We search 10 crystals of 5 elements for one with a minimum direct gap of 3.68 eV. A deviation of up to 0.10 eV is accepted. Each candidate is calculated in turn with r2SCAN in the unnamed code. For each candidate, earlier calculations provide the formation energy. The table collects these values.

```
candidate	formation energy (eV/atom)
Sr3TaIn3Si2O14 (P321)	-2.77
La2Sc2Ga2InN7 (Imm2)	-0.91
Mg2Cd2HgTeSe4 (C2)	-0.87
Zn2Cd2GePbO8 (Pmm2)	-1.39
Ag2HgGeSe2S2 (Fmm2)	-0.27
BaNaHfBiO6 (F-43m)	-2.42
LaHfAlPbO6 (F-43m)	-3.11
Sr2Ca2BiSbO (I4mm)	-1.84
BaSrCa2Sb2O (I4mm)	-1.90
LaAg2SbSe2O2 (P4mm)	-1.39
```

Earlier results for crystals of 5 elements show a pattern. Those with a higher formation energy mostly have a smaller minimum direct gap. This guides our choice among them.

The search begins with BaSrCa2Sb2O, which gives 1.00 eV. This result is too low. A crystal with a lower formation energy is tried next. That is LaHfAlPbO6, with a formation energy of -3.11 eV/atom. It gives 3.74 eV. The value meets the target of 3.68 eV. The search ends with this crystal.